The band gap is calculated with LDA in GPAW 26.7.0 for one candidate at a time, until one of 13 crystals that contain silicon gives 1.705 eV within 0.100 eV. Prior to these calculations, the structures had been relaxed with PBE.

The mean atomic mass, already known for each candidate, is listed below.

```
candidate         structure  mean atomic mass (u)
CoIrSi2                P2_1                    77
Si4GeC5                P3m1                    25
Zn2SiGeN4                Pc                    36
Si4SnC5                Imm2                    29
K4Na4Si3GeAs8            C2                    50
VCoSi          half-Heusler                    46
Si7Ge                    R3                    34
Si16Ge2SnPb              Pm                    46
CoNiSi4                C2/m                    38
PdPtSi2                  Cc                    89
Si2GeSn3N8               Pm                    43
Si2GeN4                  Cc                    26
PtSi                   Pnma                   112
```

For crystals that contain silicon, earlier calculations indicate that the band gap is mostly smaller where the mean atomic mass is higher. Candidates are selected with this in mind.

First, VCoSi is calculated. Its band gap is 0.470 eV.

This is too low, so a crystal with a lower mean atomic mass is taken next: Si4GeC5, with 25 u. It gives 1.749 eV.

With two runs made in total, this crystal is identified as the one sought.